**Tuning the density of Y3Cu2 (P6_3/m) by share of Cu replaced by Fe**

Using Quantum ESPRESSO 7.5 with PBEsol, we search for the share of Cu replaced by Fe giving Y3Cu2 (P6_3/m) a density of 5.71 g/cm³, within 0.01 g/cm³. The available settings are 0, 25, 50 and 75 %, and runs are limited to these.

At 0 %, the first result is 5.67 g/cm³.

Since the opening run used a limiting setting and its value was too low, only one side is left to try. Running 25 % next gives 5.72 g/cm³.

Since this falls within the tolerance, no further run is needed.

Exactly 5.71 g/cm³ should lie near 20.0 %, by interpolation between the runs.